What share of Ba replaced by Cd gives BaO (rock salt) a lattice parameter a of 5.07 Å, within 0.04 Å? PBE calculations in VASP 6.6.1 provide the answer. The choice is limited to 0, 25, 50, 75 and 100 %, since runs are possible only there.

The first run, at 25 %, gives 5.46 Å.

This is too high, and one run does not show which way to go, so a second run follows at 0 %. It gives 5.61 Å.

A linear estimate from the last two runs puts the target near 90 %. The closest available setting is 100 %, which gives 4.78 Å.

Through the last two results, a straight line meets the target at about 65 %, so the next run is at 75 %. It gives 5.05 Å.

This meets the target of 5.07 Å within the tolerance after four runs.